Worked example: the biaxial strain in the (111) plane at which Mo (bcc) reaches a given volume per atom

We wish to know the biaxial strain in the (111) plane at which the volume per atom of Mo (bcc) comes to 15.665 Å³, give or take 0.020 Å³. Calculations with r2SCAN-L, carried out in VASP, will settle the question. It should be borne in mind that the computations are limited to -2.25, -1.5, -0.75 and 0 %.

We begin at 0 % and obtain 15.800 Å³. Our value is too high at this stage. Since stretching a crystal usually gives it more volume, the next setting to try is -0.75 %, and it gives 15.675 Å³. This lies within the tolerance, so we are finished after two runs.